Objective: the pressure at which TiMoCN (R3m) has a volume per atom of 9.936 Å³, to within 0.010 Å³. Method: r2SCAN as implemented in VASP. Calculations are available only at the following settings: 0, 3, 6 and 9 GPa.

The search starts at 0 GPa, giving 10.035 Å³.

The current value is too high. Since pressure lowers the volume per atom, the next run uses 3 GPa and gives 9.940 Å³.

The target of 9.936 Å³ is thus reached within tolerance after two runs.